The aim is a density of 9.728 g/cm³ (tolerance 0.004 g/cm³) for MnCoAgSn (F-43m), to be reached by varying the strain along [111] under uniaxial stress. Calculations use LDA in VASP. No setting other than -1.6, -0.8, 0, +0.8 and +1.6 % can be sampled.

The first run, at -1.6 %, gives 9.799 g/cm³. The value obtained so far is too high. It is known that stretching a crystal usually lowers its density, so the search moves to 0 % and obtains 9.749 g/cm³.

From a straight line through the last two runs, the target lies near +0.67 %. Running at the nearest setting, +0.8 %, yields 9.730 g/cm³. This lies within the tolerance, and the search ends after three runs.